Screening crystals of space group P4/mmm by density

Which of these 12 crystals of space group P4/mmm has a density of 5.657 g/cm³, within 0.200 g/cm³? We find out by running r2SCAN-L in VASP on one candidate at a time.

The table gives the mean atomic mass of each candidate, which we know from the start:

| candidate | mean atomic mass (u) |
|---|---|
| ZrNbN2 | 53.0 |
| VGa | 60.3 |
| HfVCo2 | 86.8 |
| Pd4SiGe | 87.7 |
| Ti2AlW | 76.6 |
| SrCuO2 | 45.8 |
| Ru4SiGe | 84.2 |
| TiTa2Mo3 | 116.3 |
| MgZnO2 | 30.4 |
| In2Ru | 110.2 |
| CaNiO2 | 32.7 |
| Ga2Ru | 80.2 |

If we look at earlier results for crystals of space group P4/mmm, a higher mean atomic mass mostly comes with a higher density. We choose the next candidate with that in mind.

1. First up is CaNiO2. It comes out at 4.780 g/cm³.
2. The result is below the target, so we go for a higher mean atomic mass. With ZrNbN2, at 53.0 u, we get 7.700 g/cm³.
3. The linear estimate from our last two results points to a mean atomic mass of about 38.8 u. We take SrCuO2, nearest at 45.8 u, and get 5.715 g/cm³.

So this is the crystal we are looking for, and we stop after three runs.